**Choosing the biaxial strain in the (100) plane that gives Cu3Ag3Sn2 (Pm) a target in-plane stress**

Problem: at which biaxial strain in the (100) plane does the in-plane stress of Cu3Ag3Sn2 (Pm) reach 1.74 GPa, within 0.20 GPa? We answer this with MACE-MPA-0 calculations in MACE. Calculations are available only at the following settings: -2, -1, +1 and +2 %.

To start, we try −2 %, which gives −1.71 GPa. So far the result is too low. We know that more stretching needs more tensile stress. Following that, the next run uses +1 % and yields 0.86 GPa. Fitting a straight line to the last two results puts the target at roughly +2.0 %. Running at +2 %, the nearest setting, gives 1.68 GPa. That value lies close enough to the target of 1.74 GPa, and the search stops after three runs.

Each run described so far appears in the following table, in order of execution.

| strain (%) | in-plane stress (GPa) |
|---|---|
| −2 | −1.71 |
| 1 | 0.86 |
| 2 | 1.68 |